This search looks for a crystal among 9 films with (10-10) faces that contain magnesium whose work function comes to 3.18 eV, to within 0.10 eV. Each is calculated in turn with PBEsol in VASP. Mean nearest-neighbour distance of the candidates, from earlier calculations:

| candidate | crystal structure | film | mean nearest-neighbour distance (Å) |
|---|---|---|---|
| MgScPtSi(10-10) | P6_3mc | 7.5 Å | 2.568 |
| Mg2Pb(10-10) | CdI2 type | 11.7 Å | 3.045 |
| CaMg2(10-10) | P6_3/mmc | 16.1 Å | 3.213 |
| Mg2Zn3CuO6(10-10) | – | 10 Å, Cu at the surface | 1.977 |
| BaCaMg4(10-10) | – | 11 Å, Ba at the surface | 3.213 |
| Mg4NiO5(10-10) | – | 14 Å, Ni at the surface | 1.921 |
| Y3Mg3Tl2Au(10-10) | – | 13 Å, Au at the surface | 2.864 |
| LiMg2(10-10) | P-3m1 | 5.5 Å | 3.013 |
| MgPdO2(10-10) | R-3m | 3.5 Å | 1.998 |

Earlier results on films with (10-10) faces that contain magnesium show a trend: where mean nearest-neighbour distance is larger, work function is mostly smaller. Candidates are chosen with this in mind.

BaCaMg4(10-10) is run first and gives 2.52 eV. Result too low. Next candidate Y3Mg3Tl2Au(10-10), mean nearest-neighbour distance 2.864 Å, smaller than before. Result 3.12 eV. Target met. This crystal ends the search after two runs.